Matching a wanted net spin moment per atom within crystals that contain iron

Among 9 crystals that contain iron, we search for one whose net spin moment per atom is 1.798 μB within 0.050 μB. The candidates are calculated one by one with AM05, using SIESTA 5.4.2. All structures used here were first relaxed with r2SCAN.

Earlier calculations provide the density of states near the Fermi level of every candidate, as summarized in the following table.

```
candidate,structure,DOS within 0.2 eV of the Fermi level (states/eV per atom)
Sr2HfFeO6,Fm-3m,0.371
Al2FeCo4W,R-3m,0.957
Fe2Co2Pd,R3m,1.186
CrAl2FeCo4,R-3m,0.639
Fe2Co2Pt,R3m,1.176
LaAl2FeO6,P4/mmm,0.120
FeRuBi2O6,R-3m,0.362
Fe7Co,Im-3m,0.736
Al2FeCo4Mo,R-3m,0.754
```

To choose among the candidates, we relied on a trend seen in earlier results for crystals that contain iron: a higher density of states near the Fermi level mostly comes with a larger net spin moment per atom.

For LaAl2FeO6, the first candidate, the calculated net spin moment per atom is 0.500 μB.

The result is below the target. We therefore pick Al2FeCo4Mo, whose density of states near the Fermi level is higher at 0.754 states/eV per atom, and obtain 0.915 μB.

The last result falls short, so we go to Fe2Co2Pt, where the density of states near the Fermi level is higher (1.176 states/eV per atom). The calculation gives 1.829 μB.

This crystal is the one the search was after. Finding it took three runs in total.